## Screening of cadmium-doped crystals that contain antimony for a set maximum gap near the Fermi level

PBEsol calculations in VASP 6.6.1 are run one candidate at a time to find which of 11 cadmium-doped crystals that contain antimony has a maximum gap near the Fermi level of 0.375 eV, within 0.040 eV. Values of the change in volume per atom from earlier calculations are collected below for all candidates.

| candidate | crystal structure | defect | change in volume (%) |
|---|---|---|---|
| Al4GaSb5 | Imm2 | Cd-doped, cell of 30 atoms | 0.678 |
| LiZn3SbO6 | R-3c | Cd-doped, cell of 44 atoms | 3.237 |
| Al4SbAs3 | Cm | Cd-doped, +1.2% biaxial strain in the (10-10) plane, cell of 32 atoms | −0.173 |
| Al2GaIn2Sb5 | Imm2 | Cd-doped, cell of 30 atoms | −0.449 |
| AlSb | Cmc2_1 | Cd-doped, +0.5% biaxial strain in the (11-20) plane, cell of 32 atoms | −0.061 |
| Ba2AlSbO6 | Fm-3m | Cd-doped, cell of 40 atoms | 4.863 |
| Al2SbAs | P-4m2 | Cd-doped, cell of 32 atoms | 0.808 |
| Na3Sb | P6_3/mmc | Cd-doped, cell of 24 atoms | 0.299 |
| InAlSb2 | R3m | Cd-doped, −1% biaxial strain in the (0001) plane, cell of 28 atoms | 0.407 |
| Al2Ga2SbAs3 | Fmm2 | Cd-doped, cell of 32 atoms | 0.925 |
| Al2GaInSb4 | Cm | Cd-doped, cell of 32 atoms | −0.401 |

Among cadmium-doped crystals that contain antimony, a larger change in volume per atom has mostly gone with a larger maximum gap near the Fermi level in earlier results. The search uses this as a guide.

First, Cd-doped Na3Sb is calculated, giving 0.245 eV.

Cd-doped Al2SbAs follows, as its change in volume per atom of 0.808 % is larger and the last result was too low. The result is 0.477 eV.

Using a straight line through the last two results, the target change in volume per atom is about 0.584 %. Among the remaining candidates Cd-doped Al4GaSb5 is closest, at 0.678 %, and yields 0.830 eV.

Against the rule of thumb, Cd-doped Al4GaSb5 lies further from the target, which shows that change in volume per atom alone does not decide. The search continues. Since the result is too high, Cd-doped InAlSb2 is chosen for its smaller change in volume per atom (0.407 %). It gives 0.392 eV.

With the target of 0.375 eV met within the tolerance, this crystal is the one that was looked for.